The task is to find the pressure giving Ba2SnO4 (I4/mmm) a lattice parameter c of 13.2313 Å, to within 0.0080 Å. Runs are done with PET-MAD-S 1.6 in UPET 0.3.1. Calculations can be run at 0, 1.5, 3 and 4.5 GPa and at no other settings.

Starting at 3 GPa gives 13.1796 Å. So far the result is too low, and pressure usually shortens the lattice parameters. The search therefore moves to 1.5 GPa, giving 13.2298 Å. That lies within tolerance of the target of 13.2313 Å. The search ends after two runs.